# Finding the strain along [11-20] under uniaxial stress that gives W4TeS7 (P3m1) the wanted density

Goal: find the strain along [11-20] under uniaxial stress at which the density of W4TeS7 (P3m1) is 8.63 g/cm³, give or take 0.02 g/cm³. The calculations are done with PET-OMAD-S+D3(BJ) in UPET 0.3.1. The available settings are -3, -1.5, 0, +1.5 and +3 %, and no others can be run.

Starting at 0 %, we get 8.72 g/cm³. Given that stretching a crystal usually lowers its density, and with the last value too high, the search moves on to +1.5 %. That run gives 8.64 g/cm³. That lands within the tolerance, so we are done after two runs.